The question is at which strain along [1-100] under uniaxial stress the minimum direct gap of WS2 (R3m) comes to 1.826 eV to within 0.005 eV. It is answered by calculations with SG4 in VASP 6.6.1. Structural relaxation preceded these calculations and was done with HSE06+D3. Only the settings 0, +0.5, +1 and +1.5 % are available for the calculations.

First setting: +1 %. Result: 1.858 eV. This is too high. As the direction is not yet known, a second run is made at 0 %, giving 1.923 eV. Estimate (straight line through the last two runs): about +1.49 %. Next run at +1.5 %, nearest available. Result: 1.827 eV. The result agrees with the target of 1.826 eV to within the tolerance, so the search is complete after three runs.